We want the pressure at which GaAs (zinc blende) has a minimum direct gap of 0.763 eV, within 0.030 eV. The calculations for this are done with AM05 in Elk 10.4.9. Before these calculations, the crystal structures had been relaxed with a different method, PBEsol. Only the settings 0, 1.5, 3 and 6 GPa can be used for the runs, so we have to pick from this list.

At 0 GPa, the first calculation gives 0.476 eV. Here is what we know so far: the first run used the end of the range, and its value is too low. The remaining settings all lie on one side of it. Trying 3 GPa next, we get 0.768 eV.

Good, that lies within the tolerance of the target value. The search ends here. For exactly 0.763 eV, interpolation between the runs gives a setting of about 2.95 GPa.